Which strain along [010] under uniaxial stress gives GeSn3O8 (P2) a minimum direct gap of 1.243 eV, within 0.005 eV? We address this with PBEsol calculations in VASP 6.6.1. Calculations are available only at -1, 0, +1 and +2 %.

The initial setting is 0 %. It yields 1.271 eV. The result lies above the target. A second run at +1 % is needed to find the direction. It yields 1.242 eV. The search is complete after two runs, as this result lies within the tolerance.